Target: a band gap of 0.91 eV for Pt3Te2Se2S2 (single layer), within 0.02 eV. Setting: biaxial strain in its plane. Method: PBEsol in GPAW. Runs can be done only at -1, 0, +1 and +2 %, and at no other settings.

We start at +2 %, which gives 1.02 eV.

Run one used an extreme setting, and its value was too high. That leaves settings on one side only, and +1 % comes next, giving 0.90 eV. This is close enough to 0.91 eV, and the search ends.